From 12 crystals that contain mercury, a crystal is to be identified whose effective electron mass is 0.76 mₑ, within 0.02 mₑ. The effective electron mass is obtained one candidate at a time from PBE calculations in GPAW 26.7.0. The band gap of each candidate is known from earlier calculations and is listed below.

| candidate | band gap (eV) |
|---|---|
| Ba3Mg2HgB3O9F3 (R3) | 2.80 |
| MgHgSe2 (P3m1) | 0.33 |
| Mg3HgSe2S2 (P3m1) | 1.24 |
| HgSiO3 (C2/m) | 0.47 |
| AgHgAsS3 (Cc) | 1.21 |
| KCuHgI4 (P222) | 0.97 |
| Zn2CdHgTe4 (Cm) | 0.36 |
| In2HgAs2Br2 (C2) | 1.26 |
| Ga2HgTe4 (I-4) | 0.71 |
| Cu2HgI4 (I-42m) | 0.61 |
| MgCd2HgSe4 (Pmm2) | 0.49 |
| Mg3HgF8 (C2/m) | 3.45 |

Earlier results for crystals that contain mercury show that those with a larger band gap mostly have a larger effective electron mass. This guides the choice of candidates.

Starting with Cu2HgI4, the calculated effective electron mass is 0.19 mₑ. The value is too low. Taking Ba3Mg2HgB3O9F3 next, whose band gap is 2.80 eV and thus larger, gives 0.75 mₑ. The search is thus complete: this crystal meets the requirement within the tolerance.